Which of 10 crystals that contain hydrogen has a longitudinal speed of sound of 6.26 km/s, within 0.10 km/s? I calculate the longitudinal speed of sound with MACE-MPA-0 in MACE, one candidate at a time.

Before starting, I list the volume per atom of the candidates, which earlier calculations have already provided.

```
candidate          volume per atom (Å³)
SrGaGeH (P3m1)                    19.18
Cs2PtH6 (Fm-3m)                   20.05
Zr4H7O (P-43m)                     9.59
K2PtH6 (Fm-3m)                    14.99
ZrFeH2 (Cmmm)                      9.03
Ca2OsH6 (Fm-3m)                   10.64
CrH2 (fluorite)                    5.77
Zn4AsPH2O10 (P1)                  11.85
LiZnP2HO7 (P-1)                   10.76
BaCaLi2H6 (Fm-3m)                 11.47
```

I choose the candidates using a trend from earlier results: among crystals that contain hydrogen, the longitudinal speed of sound is mostly lower where the volume per atom is larger.

1. I start with LiZnP2HO7. The calculation gives 5.52 km/s.
2. I need a higher value, so I go to a crystal with a smaller volume per atom. For ZrFeH2, with 9.03 Å³, I get 5.87 km/s.
3. By a straight line through the two latest results, the target should lie at a volume per atom near 7.10 Å³. The remaining crystal closest to this is CrH2 (5.77 Å³). Its result is 6.21 km/s.

It matches the target of 6.26 km/s within the tolerance, so this is the crystal I was looking for.